### Finding the strain along [111] under uniaxial stress that gives AlFeCo2 (Heusler) a chosen uniaxial stress

Here the strain along [111] under uniaxial stress serves as the setting to be tuned. The goal is a uniaxial stress of -4.3 GPa for AlFeCo2 (Heusler), within 0.6 GPa, as calculated with PBEsol in the unnamed plane-wave code. Only the settings -1.5, -0.75, +0.75 and +1.5 % are accessible in the calculations.

The first run, at +1.5 %, gives 5.2 GPa.

It is known that more stretching needs more tensile stress. With the current value too high, this fixes the side on which the next setting lies. The run at +0.75 % gave 2.7 GPa.

Following a straight line through the two latest results, the target should lie near -1.35 %. The run is made at -1.5 % and yields -6.0 GPa.

A linear estimate puts the target at roughly -1.06 %. The nearest setting, -0.75 %, gives -2.9 GPa.

The target of -4.3 GPa is not reached within the tolerance by any available setting. It lies between the results for -1.5 % and -0.75 %, which are neighbours in the range. The result for -0.75 % is nearer, at -2.9 GPa. A linear estimate puts the target at about -1.09 %.